The task is to find the pressure at which GaAlN2 (P-4m2) has a minimum direct gap of 4.673 eV, within 0.030 eV. The runs use HSE06@PBE in GPAW. The crystal structures were relaxed beforehand with another method, PBEsol. Results can be obtained for 0, 4, 8, 12 and 16 GPa, and for no other settings.

A first calculation at 0 GPa yields 4.181 eV. Result of the first run: too low, at an extreme setting. That leaves the settings on one side only. Next: 4 GPa, which gives 4.357 eV. By a linear estimate from the last two runs, the target lies near 11.2 GPa. The closest setting available, 12 GPa, gives 4.667 eV. Since this lies within the tolerance of the target value, no further runs are needed.

For reference, here are all the runs in the sequence in which they were made.

```
pressure (GPa)  minimum direct gap (eV)
0                                 4.181
4                                 4.357
12                                4.667
```